**Which pressure gives TlBr (CsCl type) the wanted volume per atom**

Question: which pressure brings the volume per atom of TlBr (CsCl type) to 26.32 Å³, within 0.80 Å³? Method: PBE in the unnamed code. The choice of setting is limited to -2, -1, 0, 0.9, 2.1, 4.5, 9, 15, 22.5 and 30 GPa.

The first run, at 0 GPa, gives 33.29 Å³. The last result was too high. The choice of the next setting follows from the fact that pressure lowers the volume per atom. That setting is 4.5 GPa. It yields 28.54 Å³. The direction was right, the distance too short. A run at 15 GPa gives 23.97 Å³. A linear estimate from the last two runs puts the target near 9.60 GPa. The run is made at 9 GPa, the closest available setting. The result is 26.08 Å³. This lies close enough to the target of 26.32 Å³. The search stops after four runs.